Target mean nearest-neighbour distance of AlIn2AsP2 (P3m1): scan in biaxial strain in the (0001) plane

This section finds the biaxial strain in the (0001) plane giving AlIn2AsP2 (P3m1) a mean nearest-neighbour distance of 2.515 Å, within 0.003 Å, using PBE calculations in VASP 6.6.1. Runs exist for -3, -1.5, 0, +1.5 and +3 % only. Other settings are not covered.

The first run, at -1.5 %, gives 2.478 Å.
Value so far: too low. Physically, stretching a crystal usually moves its atoms apart. The search therefore moves to 0 %, with the result 2.493 Å.
From the last two points, a straight line predicts the target at about +2.2 %. Running at +1.5 %, the nearest available value, gives 2.506 Å.
The last two runs, joined by a straight line, give an estimate of +2.5 %. At +3 %, the nearest setting available, the result is 2.516 Å.
That lies within the tolerance, so no further runs are made.